Goal: a lattice parameter c of 2.9068 Å (within 0.0090 Å) for Si3N4 (P6_3/m), reached by changing the share of Si replaced by Ge. Calculations were done with r2SCAN in the unnamed plane-wave code. Calculations could be set up at 0, 33.3, 50, 83.3 and 100 % and at no other settings.

Starting at 83.3 %, we obtained 3.0497 Å. The value was above the target. Since the direction was not yet known, we tried 50 % next and got 2.9898 Å. A linear estimate from the last two runs gave about 4 %. At 0 %, the nearest available setting, the result was 2.9056 Å. It lay within the tolerance, and the search stopped there.